At which strain along [11-20] under uniaxial stress does the transverse strain of SiGe2Sn (P3m1) come to 0.524 %, within 0.050 %? This is determined with PBE in the unnamed plane-wave code. Calculations are available only at -2.4, -1.2, +1.2 and +2.4 %.

Starting at +2.4 %, the result is -0.499 %. The current value is too low, and a crystal that is stretched in one direction usually shrinks across it. Accordingly, +1.2 % is tried next and yields -0.238 %. A linear estimate from the last two runs puts the target at about -2.3 %. The nearest setting available is -2.4 %, which gives 0.546 %. This lies within tolerance, so the search stops after three runs.

All runs described above are listed below in the order in which they were performed.

| strain (%) | transverse strain (%) |
|---|---|
| 2.4 | -0.499 |
| 1.2 | -0.238 |
| -2.4 | 0.546 |